Calculations with PBE in VASP are used to answer one question: at which biaxial strain in the (010) plane does Zr3HfC4 (C2/m) reach a mean nearest-neighbour distance of 2.360 Å, within 0.004 Å? Not every setting can be computed. The runs are limited to -3, -1.5, 0, +1.5 and +3 %.

At -3 %, the starting point, the value comes out as 2.273 Å.

Here the result is too low. Since stretching a crystal usually moves its atoms apart, we can tell where to look rather than guess. The next run uses -1.5 %, and it yields 2.308 Å.

Still short of the target, we push on in the same direction. At +1.5 % the value is 2.352 Å.

The last step went the right way but not far enough. The next run goes further, to +3 %, and gives 2.361 Å.

That value is near enough to the target, so we stop after four runs.

The runs can also be interpolated. This gives about +2.83 % as the setting for exactly 2.360 Å.